# The change in volume per atom of FeCoNi (I4mm) as a function of pressure

The aim here is to find the pressure at which the change in volume per atom of FeCoNi (I4mm) reaches −3.68 %, within 0.20 %. The calculations use MEAM in LAMMPS 22 Jul 2025. Only the settings 4, 8, 12 and 16 GPa were available for the calculations.

The search begins at 12 GPa, with a result of −5.29 %. The result falls short of the target, and one run gives no direction, so the next run is at 16 GPa. It gives −6.74 %.

From the last two runs, a linear estimate gives about 7.6 GPa. We take the nearest available setting, 8 GPa, and obtain −3.71 %. That meets the target: at 8 GPa the value is −3.71 %, after three runs in total.